At what biaxial strain in the (100) plane is the volume per atom of CdHgS2 (Pmm2) 26.3 Å³, to within 0.1 Å³? We find out with PBE calculations in VASP 6.6.1. Runs are possible only at -3, -2, -1 and 0 %.

The first try uses 0 % and yields 26.6 Å³. The current result is too high. It is known that stretching a crystal usually gives it more volume. This points to −1 %, which gives 26.3 Å³. The result is close enough to the target of 26.3 Å³. The search stops here.